For YTaS6 (Pm), we want a lattice parameter b of 3.55 Å (within 0.01 Å) and ask which share of S replaced by Se gives it. Calculations with PBE+D3(BJ) in VASP were used to find out. Our choice was restricted to the settings we could actually run, which were 0, 33.3, 50, 83.3 and 100 %.

At 83.3 %, the result is 3.61 Å. This is higher than we want, and we need a second point to see which way to go. At 50 % we get 3.58 Å. The direction was right but the step too short. At 33.3 %, further along, the result is 3.55 Å. This meets the target of 3.55 Å within the tolerance, which ends the search.